Among 12 crystals of space group P6_3cm, we look for one with a lattice parameter a of 6.890 Å, within 0.100 Å. Each candidate is calculated in turn, using PBE in VASP 6.6.1. As a guide, the following table lists the mean atomic mass of each candidate, which is known beforehand.

```json
[
  {"candidate": "LaAgO3", "mean atomic mass (u)": 59},
  {"candidate": "Mg8Fe3Sn", "mean atomic mass (u)": 40},
  {"candidate": "YAgO3", "mean atomic mass (u)": 49},
  {"candidate": "Sc2ZnNi", "mean atomic mass (u)": 53},
  {"candidate": "Li8RhO6", "mean atomic mass (u)": 17},
  {"candidate": "LuFeO3", "mean atomic mass (u)": 56},
  {"candidate": "Tb2AlCo", "mean atomic mass (u)": 101},
  {"candidate": "Mg2MnCo", "mean atomic mass (u)": 41},
  {"candidate": "Li8CoO6", "mean atomic mass (u)": 14},
  {"candidate": "Sm6Mg2AlFe3", "mean atomic mass (u)": 95},
  {"candidate": "ScAgO3", "mean atomic mass (u)": 40},
  {"candidate": "Y2InFe", "mean atomic mass (u)": 87}
]
```

In earlier results for crystals of space group P6_3cm, candidates with a higher mean atomic mass have mostly had a larger lattice parameter a, which points the search in a useful direction. The first candidate is Sm6Mg2AlFe3, with a lattice parameter a of 8.294 Å. The result lies above the target. We therefore move to LuFeO3, with a lower mean atomic mass of 56 u, and obtain 6.048 Å. The result lies below the target. We therefore move to Y2InFe, with a higher mean atomic mass of 87 u, and obtain 8.111 Å. A linear estimate based on the last two results suggests a mean atomic mass of about 69 u. We therefore calculate LaAgO3, whose mean atomic mass of 59 u is the nearest remaining, and find 6.865 Å. For LaAgO3 we obtain 6.865 Å, close enough to 6.890 Å, and the search ends after four runs.